Workflow record: density of states near the Fermi level of TiSi (Pnma) controlled by thickness of a film with (110) faces

The question was which thickness of a film with (110) faces gave TiSi (Pnma) a density of states near the Fermi level of 0.87 states/eV per atom, within 0.02 states/eV per atom. It was answered with calculations using PBEsol in the unnamed code. The set of settings at which runs could be made was restricted to 4.7, 6.3, 7.9 and 9.5 Å.

The search began at 7.9 Å, which gave 0.66 states/eV per atom. Being too low, the first result alone did not indicate which way to move. A second run at 9.5 Å gave 0.58 states/eV per atom.

The step had moved the value the wrong way. A run on the other side, at 6.3 Å, gave 0.79 states/eV per atom. The last step had gone the right way but not far enough, so the next run was made at 4.7 Å, further on. It gave 0.88 states/eV per atom. The result lay close enough to the target of 0.87 states/eV per atom, so the search stopped here.